The task is to find which of 13 point defects in crystals that contain arsenic has a defect formation energy of 2.77 eV, to within 0.10 eV. Calculations with PET-OMAD-S+D3(BJ) in UPET give the defect formation energy of one candidate at a time.

Earlier calculations give the outward shift of the neighbours of each candidate, as the table below lists.

| candidate | crystal structure | defect | mean outward shift of neighbours (Å) |
|---|---|---|---|
| AlAs | Pa-3 | Al vacancy, cell of 31 atoms | -0.1 |
| Ga4As3P | Amm2 | P-on-Ga antisite (next to 4 As), −1.5% biaxial strain in the (001) plane, cell of 48 atoms | -0.1 |
| Ga3AlAs4 | P3m1 | Al-on-Ga antisite (site 1 of 3), cell of 32 atoms | 0.0 |
| GaB3SbAs3 | Pmm2 | B-on-As antisite (site 2 of 3), cell of 32 atoms | -0.3 |
| Al2In3As2P3 | Cm | P-on-In antisite (site 2 of 3), cell of 30 atoms | -0.2 |
| Sb2As2Te3Se3 | R3m | Te vacancy (site 1 of 3), cell of 29 atoms | 0.1 |
| AlGa2As3 | Cm | Ga-on-Al antisite (site 1 of 2), cell of 24 atoms | 0.0 |
| Al6As3PN2 | P31m | Al-on-As antisite, cell of 36 atoms | 0.0 |
| Ga2SbAs | P-4m2 | As vacancy, cell of 31 atoms | -0.5 |
| AlGa2AsP2 | Cm | Ga vacancy (next to 2 As and 2 P), cell of 35 atoms | -0.3 |
| Al4SbAs2P | Pm | Al vacancy (next to 3 As and 1 Sb), cell of 31 atoms | -0.3 |
| In2AsP | Pm | In-on-P antisite (site 3 of 3), cell of 24 atoms | 0.2 |
| PtSbAs | P2_13 | Sb-on-As antisite, cell of 48 atoms | 0.1 |

Earlier results indicate that, within point defects in crystals that contain arsenic, the defect formation energy is mostly lower where the outward shift of the neighbours is larger. This trend guides the selection. A calculation for the Ga-on-Al antisite in AlGa2As3, the first candidate, yields 0.18 eV. That is too low, so the next candidate has a smaller outward shift of the neighbours: the As vacancy in Ga2SbAs, at -0.5 Å. It gives 2.72 eV. The search therefore ends with this crystal, after two runs.